**Looking for the biaxial strain in the (100) plane that gives Co2AuSn (P4/mmm) the wanted Fermi velocity**

We want the Fermi velocity of Co2AuSn (P4/mmm) at 2.087 ×10⁵ m/s, within 0.007 ×10⁵ m/s, and need the biaxial strain in the (100) plane that gets us there. Method: PBEsol, program: the unnamed code. The available settings are limited to -2, -1, 0, +1 and +2 %, and the answer must be sought among these.

Run 1 at 0 % gives 2.046 ×10⁵ m/s.

Below target. A second run at +1 % should show the direction. It gives 1.974 ×10⁵ m/s.

Drawing a straight line through the last two points puts the target near −0.6 %. So next is −1 %: 2.090 ×10⁵ m/s.

Close enough to 2.087 ×10⁵ m/s, so we're done.